Aim: to find the pressure at which the mean nearest-neighbour distance of ScAl3N4 (P3m1) reaches 1.902 Å, within 0.002 Å. Method: PBEsol calculations in VASP 6.6.1. Calculations can be carried out at the following settings only: 0, 4, 8 and 16 GPa.

The first run is made at 16 GPa and gives 1.872 Å. At this stage the result is too low, and pressure usually brings the atoms closer together. Setting 8 GPa is therefore run next. It gives 1.892 Å. Drawing a straight line through the two latest results puts the target near 4.0 GPa, so the next run is at 4 GPa. It gives 1.903 Å. With this result inside the tolerance, the search is concluded.